Goal: find the biaxial strain in the (001) plane at which the density of MgSiAs2 (I-42d) reaches 3.666 g/cm³, within 0.005 g/cm³. Calculations with PBEsol in the unnamed plane-wave code answer this. We can run at -3, -1.5, 0, +1.5 and +3 %, nothing in between.

The first run, at -1.5 %, gives 3.631 g/cm³. Current result too low, and stretching a crystal usually lowers its density, so the search moves to -3 %. Result: 3.668 g/cm³. Target reached within the tolerance after two runs, so no further runs are needed. By interpolation between the runs, the setting for exactly 3.666 g/cm³ is about -2.92 %.